At which thickness of a hydrogen-capped film with (001) faces does the minimum direct gap of Ge (diamond) come to 1.58 eV, within a tolerance of 0.03 eV? To answer this, a series of MS2 calculations was run in GPAW. Before these calculations were carried out, the crystal structures had been relaxed with a different method, PBEsol. Calculations are available only at 5.7, 7.1, 8.5 and 9.9 Å, so the answer can be given only in terms of these settings.

At 5.7 Å, the initial run produces 2.30 eV. With the first run at one end of the range producing a value that was too high, only settings lying on one side were left to examine. Of these, 8.5 Å came next, and the result was 1.59 eV. No further calculation is required, as this result already lies within the tolerance.